A crystal with a chosen effective hole mass among crystals that contain tin

Aim: find which of 9 crystals that contain tin has an effective hole mass of 3.14 mₑ, within 0.05 mₑ. The effective hole mass is calculated with LAK in VASP, one candidate at a time. The crystal structures were relaxed beforehand with r2SCAN, a different method.

For each candidate, earlier calculations provide the minimum direct gap. These values are listed below.

| candidate | structure | minimum direct gap (eV) |
|---|---|---|
| Si2Sn3 | Cm | 0.856 |
| SnS | Pnma | 1.712 |
| SnH5CI3N2 | Amm2 | 1.035 |
| SiGeSn2 | P-4m2 | 0.679 |
| GeSnO4 | P312 | 3.237 |
| Si5Ge6Sn | Cm | 0.799 |
| Si7SnC8 | Cm | 2.437 |
| YVNi2Sn2 | R3m | 0.867 |
| SrAl2SnO6 | I-42m | 1.728 |

Earlier results for crystals that contain tin show a trend. Those with a larger minimum direct gap mostly have a larger effective hole mass. This guides the choice of candidates.

Si2Sn3 is calculated first. The effective hole mass is 0.11 mₑ. This is too low. The next choice is GeSnO4, whose minimum direct gap is larger, at 3.237 eV. It gives 3.16 mₑ. This crystal meets the target. The search is complete.